We looked for a crystal among 15 crystals of space group I4/mmm that contain germanium whose volume per atom is 16.48 Å³, within 0.60 Å³, calculating one candidate at a time using PBEsol in VASP 6.6.1. Below are the candidates with their mean atomic mass, a property known in advance.

```
candidate      mean atomic mass (u)
Ca4Ti2SiGeO12                 27.44
ZnGe4S5                       51.62
CeCu2Ge2                      82.49
Ge5Te4Se                      95.25
SrNi2Ge2                      70.05
BaNi2Ge2                      80.00
GdTiGe                        92.58
CaNi2Ge2                      60.54
Ge4PbS5                       65.80
Zn3Ge2As2O2                   58.14
Ge3Te2S                       84.19
Zr4GeO10                      39.83
Ge4PbSe5                      89.26
GeSn3Se4                      93.08
WGe2                         109.70
```

The choice is guided by earlier results for crystals of space group I4/mmm that contain germanium. In these, crystals with a higher mean atomic mass mostly also have a larger volume per atom.

A first calculation for Zn3Ge2As2O2 yields a volume per atom of 15.37 Å³. The result lies below the target. We therefore moved to a higher mean atomic mass and tried Ge4PbS5 (65.80 u), which gives 20.77 Å³. A straight line through the last two results puts the target at a mean atomic mass of about 59.71 u. Of the crystals left, CaNi2Ge2 comes nearest (60.54 u), and it gives 16.10 Å³. The search is finished: this is the crystal that was sought, found after three runs.